I sought the biaxial strain in the (0001) plane at which the band gap of Ge3N4 (P6_3/m) reaches 1.695 eV within 0.040 eV, using PBEsol calculations in VASP 6.6.1. Calculations can be carried out only at the following settings: -1.2, 0, +1.2 and +2.4 %.

I started the search at 0 %, which gave 1.948 eV. The result is too high, but one point cannot show the direction of change, so I added a run at +2.4 %. This gave 1.381 eV. The last two runs, joined by a straight line, point to about +1.1 %. At +1.2 %, the closest available setting, I obtained 1.682 eV. This is close enough to 1.695 eV to fall within the tolerance, so no further runs were needed.